Among 12 crystals of three elements, which one has a maximum zone-centre phonon frequency without LO shift of 681.31 cm⁻¹, within 20.00 cm⁻¹? I find out with PBE calculations in the unnamed code, one crystal at a time. The table below lists the volume per atom of each candidate, taken from earlier calculations.

| candidate | structure | volume per atom (Å³) |
|---|---|---|
| Ge2Pb3C | P3m1 | 28.67 |
| AuBiO2 | P4mm | 16.51 |
| Ga3InSb4 | Amm2 | 31.62 |
| HfPtSi | Pnma | 16.28 |
| CoSbO3 | P4mm | 11.52 |
| Sc4AlN5 | R-3m | 10.88 |
| Cs3AlF6 | Fm-3m | 20.91 |
| Al2SbAs | R3m | 26.75 |
| Ta6SiC5 | C2/m | 12.16 |
| Zr3HfS8 | Pmm2 | 20.76 |
| Ga5As2P3 | R3m | 21.96 |
| Ga4Sb3As | Amm2 | 28.41 |

Among crystals of three elements, earlier results show that a larger volume per atom mostly comes with a lower maximum zone-centre phonon frequency without LO shift. So I use the volume per atom to decide which candidate to try.

I begin the search with Cs3AlF6 and obtain 516.62 cm⁻¹. The result is below the target. I therefore choose Ta6SiC5, with a smaller volume per atom of 12.16 Å³, and get 622.76 cm⁻¹. Too low. The next candidate should have a smaller volume per atom, so I pick Sc4AlN5 (10.88 Å³), which gives 677.74 cm⁻¹. This is the crystal I was looking for, so the search ends after three runs.